# Search over biaxial strain in the (001) plane for a target volume per atom of Si3Ge3Sn4 (Imm2)

For Si3Ge3Sn4 (Imm2), the biaxial strain in the (001) plane was sought at which the volume per atom equalled 27.00 Å³ to within 0.07 Å³. The volume per atom was calculated with PET-OMat-S using UPET. Runs were possible only at the following settings: -4.5, -3, -1.5 and 0 %.

At -3 %, the initial calculation yielded 26.52 Å³. The current value was too low, and because stretching a crystal usually gives it more volume, the search turned to the side this implied. At -1.5 % the result was 26.97 Å³. As this was within the tolerance, the search stopped at that point.